The task was to determine at which strain along [0001] under uniaxial stress Sn3N4 (P6_3/m) has a uniaxial stress of −2.2 GPa to within 0.4 GPa. I answered it with PBEsol runs in VASP. My runs are restricted to a fixed set of settings, namely -2, -1, +1 and +2 %.

I started at +2 % and obtained 4.1 GPa. So far the result is too high. It is known that more stretching needs more tensile stress. On that basis I continued with +1 %, which gave 2.1 GPa. The linear estimate from the two latest runs is −1.2 %. Taking the nearest setting, −1 %, I obtained −2.2 GPa. The result lies within the tolerance of the target, so no further runs are needed.